**Finding the biaxial strain in the (100) plane that gives Si2GeO6 (C222) a desired mean nearest-neighbour distance**

To find out which biaxial strain in the (100) plane gives Si2GeO6 (C222) a mean nearest-neighbour distance of 1.622 Å, within 0.001 Å, we carry out a series of r2SCAN calculations in the unnamed code. Calculations are available only at the following settings: 0, +1.2, +2.4 and +3.6 %.

We begin at +3.6 % and obtain 1.634 Å. With the result too high, we can rely on a simple physical fact: stretching a crystal usually moves its atoms apart. The setting that this suggests next is +1.2 %, and it gives 1.625 Å. The last two runs, joined by a straight line, suggest about +0.4 %. We therefore try 0 %, the nearest available setting, which gives 1.622 Å. That is close enough to the target of 1.622 Å, and the search stops.

The table below lists every run described above, in the order in which it was carried out.

| strain (%) | mean nearest-neighbour distance (Å) |
|---|---|
| 3.6 | 1.634 |
| 1.2 | 1.625 |
| 0 | 1.622 |